Calculations with PBEsol in VASP 6.6.1 were used to find the thickness of a film with (11-20) faces that brings the mean nearest-neighbour distance of WSiC2 (P3m1) to 1.8885 Å within 0.0010 Å. Calculations are available only at 4.6, 6.2, 7.7 and 9.3 Å.

Starting at 9.3 Å, the calculation gives 1.8950 Å.
A value that is too high at the very end of the range leaves only the settings on one side to be tried, and the search accordingly moved to 6.2 Å, where the result was 1.8812 Å.
The target is bracketed by the runs at 6.2 Å and 9.3 Å. A run at 7.7 Å, between them, yields 1.8886 Å.
The deviation from the target of 1.8885 Å is within the tolerance, and the search ends after three runs.